# Picking a crystal by its band gap from among crystals of three elements

My aim was a crystal with a band gap of 2.276 eV, within 0.200 eV, chosen from 10 crystals of three elements. I calculated each candidate's band gap in turn with SCAN in GPAW 26.7.0. Before these calculations, I had relaxed the crystal structures with PBE. For every candidate, the mean atomic mass is already known:

| candidate | mean atomic mass (u) |
|---|---|
| Zr3HfO8 (P-4m2) | 48.35 |
| NaAsF6 (R-3) | 26.49 |
| HfPbO3 (cubic perovskite) | 86.74 |
| Cd2TeSe (P-4m2) | 107.85 |
| Ga3AsP2 (Imm2) | 57.67 |
| SrMg2Sb2 (P-3m1) | 75.95 |
| LaLuO3 (P3m1) | 72.38 |
| PtIrMo6 (Pm-3) | 120.38 |
| Cs6Cl4O (R-3c) | 86.84 |
| Lu2ScZn9 (P-3m1) | 81.94 |

For crystals of three elements, earlier results show a clear tendency: a higher mean atomic mass mostly comes with a smaller band gap. I let this guide the choice.

I started with LaLuO3, which gives 4.513 eV. That is too high, so next comes a crystal with a higher mean atomic mass: Cd2TeSe, with 107.85 u. It gives 0.709 eV. Fitting a straight line to the last two results suggests a mean atomic mass of about 93.24 u. The nearest remaining candidate, Cs6Cl4O with 86.84 u, gives 2.279 eV. That value is what I was looking for, so the search ends with this crystal.